Looking for the strain along [110] under uniaxial stress that gives BP (zinc blende) a maximum zone-centre phonon frequency without LO shift of 544.28 cm⁻¹ (within 5.00 cm⁻¹). Using CHGNet 0.3.0 in the chgnet package. We can compute at -3, -2, -1 and 0 % and at no other settings.

Initial setting −1 %. Got 531.22 cm⁻¹. Value too low so far. Direction unknown, so tried −3 %. Got 598.17 cm⁻¹. Target lies between the results at −3 % and −1 %. Next: −2 %, in between. It gives 558.28 cm⁻¹. Target 544.28 cm⁻¹ sits between −2 % and −1 %. No available setting in between. Neither result is within the tolerance. Closest: −1 %, 531.22 cm⁻¹. Straight-line estimate for the target: about −1.5 %.